Which of 16 crystals that contain silicon has a transverse speed of sound of 2.4 km/s, to within 0.1 km/s? We calculate the transverse speed of sound with MACE-MPA-0 in MACE, one candidate at a time.

Earlier calculations give the following values of volume per atom for the candidates.

| candidate | volume per atom (Å³) |
|---|---|
| MnFeSi4 (I422) | 12.547 |
| HfSiGe2O8 (C222) | 11.062 |
| Ga4SiGeS2 (I-4) | 22.260 |
| RuMoSiC (P3m1) | 11.923 |
| MoSiC2 (R3m) | 11.676 |
| Hf2CoPd3Si4 (C222) | 15.048 |
| InCuSi2O6 (R3) | 10.237 |
| SiGeS4 (I-4) | 24.284 |
| Si7Ge7SnC (R3m) | 21.020 |
| TaW2Si4Ge2 (Cm) | 14.319 |
| WSiGe (Fdd2) | 14.197 |
| Ti2Ni2SiGe (Pmn2_1) | 13.696 |
| ZrSiO (P4/nmm) | 13.347 |
| SiO2 (rutile) | 8.122 |
| Si5SnN8 (Pm) | 11.496 |
| K2Si2O5 (I4_1/a) | 16.845 |

Among crystals that contain silicon, a larger volume per atom has mostly gone together with a lower transverse speed of sound in earlier results, and this guides our choice. The search opens with Si5SnN8. Its transverse speed of sound is 4.8 km/s. Since we are above the target, we choose a crystal with a larger volume per atom. Si7Ge7SnC, at 21.020 Å³, gives 2.8 km/s. A linear estimate from the last two results points to a volume per atom of about 22.925 Å³. Of those left, Ga4SiGeS2 is nearest at 22.260 Å³. It gives 2.5 km/s. The search is finished, since this crystal comes close enough to 2.4 km/s. It took three runs.